The volume per atom of HfRh3 (Cu3Au type) should come to 14.70 Å³, within 0.05 Å³. The question is which pressure achieves this, and PBEsol calculations in VASP 6.6.1 settle it. Runs were possible at a fixed set of values, namely 0, 5, 10, 15 and 20 GPa.

The search begins at 10 GPa, which gives 14.17 Å³. The value stands too low at this point. Because pressure lowers the volume per atom, the right move is clear. The search goes to 5 GPa. There it finds 14.42 Å³.

A linear estimate from the last two runs puts the target near −0.6 GPa. We run at 0 GPa, the nearest setting. The result is 14.70 Å³. This result is close enough to the target of 14.70 Å³. The search is over after three runs.